Setting the lattice parameter a of InP (rock salt) by varying the share of In replaced by Fe

At which share of In replaced by Fe does the lattice parameter a of InP (rock salt) reach 5.366 Å, within 0.005 Å? Calculations with PBEsol in the unnamed plane-wave code answer this. Runs can only be done at 0, 6.25, 12.5 and 25 %. Nothing in between is available.

Starting at 12.5 %, the calculation returns 5.402 Å. The first value lies above the target. Which way to move is not yet known, so a second run follows at 0 %, with 5.456 Å. A straight line through the last two runs reaches the target at about 20.8 %. The nearest available setting is 25 %, which gives 5.366 Å. This meets the tolerance, which ends the search after three runs.